**Adjusting thickness of a film with (0001) faces to reach a target band gap in SiO2 (P3_221)**

Target for this search: a band gap of 3.816 eV for SiO2 (P3_221), within 0.010 eV, set by choosing the thickness of a film with (0001) faces. The runs are done with PBEsol in the unnamed plane-wave code. The available settings are 5.4, 9.1, 12.7 and 16.3 Å, and runs at settings in between are not possible.

At 5.4 Å, the first result is 3.527 eV. Too low at the extreme setting means the remaining settings are all on one side. The next run uses 12.7 Å and returns 3.774 eV. Since the value moved the right way but fell short, 16.3 Å is tried next, with a result of 3.809 eV. That is close enough to 3.816 eV, and the search stops after three runs.